The aim is to find the pressure at which BaSrTi2O6 (Pm) has a lattice parameter b of 3.937 Å, to within 0.001 Å. Calculations use PBE in GPAW 26.7.0. The available runs cover 0, 2, 4 and 6 GPa and no other settings.

The first run, at 0 GPa, gives 3.962 Å.

So far the result is too high. It is known that pressure usually shortens the lattice parameters. This points to 2 GPa as the next setting, which yields 3.955 Å.

A linear estimate from the last two runs puts the target near 7.1 GPa. We run at 6 GPa, the closest available setting, and obtain 3.937 Å.

The result is close enough to 3.937 Å, and no further runs are needed.